**Screening crystals of space group Cm that contain nitrogen for a set formation energy**

This search runs through 9 crystals of space group Cm that contain nitrogen, one PBEsol calculation in Quantum ESPRESSO at a time, until a formation energy of -0.41 eV/atom, within 0.05 eV/atom, turns up. From earlier calculations, the volume per atom of each candidate is known. The values are as follows.

| candidate | volume per atom (Å³) |
|---|---|
| Zr2HfTi3N6 | 10.5 |
| HfSi3Ge2N8 | 9.7 |
| Sc2GaInN4 | 11.1 |
| Ga3InN4 | 12.3 |
| NaLiSi4N6 | 10.3 |
| YSc4Al2N7 | 10.9 |
| AlBPN | 11.8 |
| YScIn2N4 | 12.6 |
| Al3Ga3SbN5 | 13.3 |

Among crystals of space group Cm that contain nitrogen, a larger volume per atom mostly goes with a higher formation energy, according to earlier results. The search uses this to pick its next candidate.

1. The first candidate is Sc2GaInN4, and its formation energy comes out at -1.00 eV/atom.
2. The result falls short. The next candidate, Ga3InN4, has a larger volume per atom of 12.3 Å³ and yields -0.42 eV/atom.

The result meets the target of -0.41 eV/atom, so this crystal is the answer.